**A search over strain along [1-100] under uniaxial stress for the wanted uniaxial stress of Sc2Ge2Te5 (P-3m1)**

Here is the question. At which strain along [1-100] under uniaxial stress does the uniaxial stress of Sc2Ge2Te5 (P-3m1) reach -0.284 GPa, within 0.070 GPa? We answer it with rev-vdW-DF2 calculations in VASP. The catch is that runs exist for -1, -0.5, +0.5 and +1 % and for nothing in between.

At +1 %, the first run gives 0.654 GPa. The value came out too high. What we know is that more stretching needs more tensile stress. So -0.5 % is the sensible next step. It gives -0.330 GPa.

This meets the target -0.284 GPa within the tolerance. No more runs are needed. Interpolating between the runs, exactly -0.284 GPa would come at about -0.430 %.